With r2SCAN in VASP, the band gap of 10 crystals of space group P1 is calculated in turn to find one within 0.2 eV of 2.6 eV. For all candidates the mean atomic mass is known beforehand:

```
candidate,mean atomic mass (u)
Li8SeS3O16,17.38
Zn3CdHg2S6,75.17
Nb2PtIrW2Mo2,141.59
La9Pd5Pt,131.82
Mg3ZnSi2Ge2N8,28.24
Rb3KSn2I12,114.21
Al5Ga3In4As6P6,59.95
Na6B2Se5S,41.89
Ga2In2SbAsP2,78.46
Si3CO8,18.69
```

Among crystals of space group P1, a higher mean atomic mass mostly goes with lower values of band gap, according to earlier results. The search uses this.

The first candidate is Zn3CdHg2S6, with a band gap of 1.3 eV. That is too low, so a crystal with a lower mean atomic mass comes next: Na6B2Se5S, with 41.89 u. It gives 2.5 eV. This crystal is the one looked for, found after two runs.